**The thickness of a film with (010) faces that gives NiPdSi (Amm2) a chosen density of states near the Fermi level**

Here, PBEsol calculations in VASP locate the thickness of a film with (010) faces that gives NiPdSi (Amm2) a density of states near the Fermi level of 0.300 states/eV per atom to within 0.005 states/eV per atom. Runs are possible at 5.6, 11.2, 16.9 and 22.5 Å only.

A first run at 11.2 Å returns 0.346 states/eV per atom. That exceeds the target. To learn which way to go, a second run at 5.6 Å follows and returns 0.405 states/eV per atom.

The step went the wrong way, so the run at 16.9 Å, on the other side, follows and gives 0.314 states/eV per atom. The step went the right way and stopped short, so the run at 22.5 Å, further along, follows and gives 0.299 states/eV per atom. This result is close enough to 0.300 states/eV per atom, and the search ends after four runs.

The following table gives all runs in the order in which they were made.

```json
[
  {"thickness (Å)": 11.2, "DOS within 0.2 eV of the Fermi level (states/eV per atom)": 0.346},
  {"thickness (Å)": 5.6, "DOS within 0.2 eV of the Fermi level (states/eV per atom)": 0.405},
  {"thickness (Å)": 16.9, "DOS within 0.2 eV of the Fermi level (states/eV per atom)": 0.314},
  {"thickness (Å)": 22.5, "DOS within 0.2 eV of the Fermi level (states/eV per atom)": 0.299}
]
```